At which pressure does the Fermi velocity of VMnSbAs (P3m1) reach 2.311 ×10⁵ m/s, within 0.009 ×10⁵ m/s? We answer this with PBEsol calculations in FLEUR MaX-R8.1. We can only run the calculations at 0, 2, 4 and 6 GPa.

The first run, at 0 GPa, gives 2.125 ×10⁵ m/s.

After a first run at the end of the range that came out too low, only one direction is left. 4 GPa gives 2.280 ×10⁵ m/s.

Still short of the target. We go on to 6 GPa, which gives 2.306 ×10⁵ m/s.

That matches 2.311 ×10⁵ m/s within the tolerance, and the search is done.

Here are all the runs, in the order they were carried out.

```
pressure (GPa),mean Fermi velocity (×10⁵ m/s)
0,2.125
4,2.280
6,2.306
```